**Density of Al5Ni (C2/m) as a function of biaxial strain in the (001) plane**

For Al5Ni (C2/m), the question is which biaxial strain in the (001) plane gives a density of 3.60 g/cm³ within 0.01 g/cm³. Each run is a PBEsol calculation in VASP 6.6.1. The entries for this crystal cover 0, +1.5, +3 and +4.5 % and no other settings.

The first run, at 0 %, gives 3.67 g/cm³. The value so far is too high. Since stretching a crystal usually lowers its density, the next run uses +3 %, which gives 3.56 g/cm³.

The last two results, joined by a straight line, point to about +1.9 %. At +1.5 %, the nearest setting, the result is 3.60 g/cm³. This is within the tolerance of the target, and the search ends after three runs.

The table below gives every run in the order it was made.

```
strain (%)  density (g/cm³)
0                      3.67
3                      3.56
1.5                    3.60
```